This section locates, by PBEsol calculations in Quantum ESPRESSO, the pressure for which the volume per atom of YAs (rock salt) equals 23.36 Å³ within 0.06 Å³. Calculations are available only at 0, 1.5, 3 and 4.5 GPa.

The first run, at 0 GPa, gives 23.77 Å³.

The value so far is too high. Since pressure lowers the volume per atom, the next run used 3 GPa, which gave 22.97 Å³.

The linear estimate from the last two runs places the target near 1.5 GPa. We run at 1.5 GPa, the closest available setting, and obtain 23.35 Å³.

The result meets the target of 23.36 Å³ within the tolerance, ending the search after three runs.